Find the number of layers for which the band gap of MoTeSe (R3m) is 0.730 eV, to within 0.070 eV. The band gap comes from PBE+D3(BJ) calculations in VASP 6.6.1. The available settings are 1, 2, 3 and 5 layers. There are no runs at any other setting.

Starting point: 3 layers, which gives 0.309 eV. That is too low, and one run does not tell us which way to go. So a second run at 5 layers: it gives 0.000 eV.

That step went the wrong way, so next is 2 layers, on the other side. It gives 0.767 eV. Inside the tolerance. The search finishes after three runs.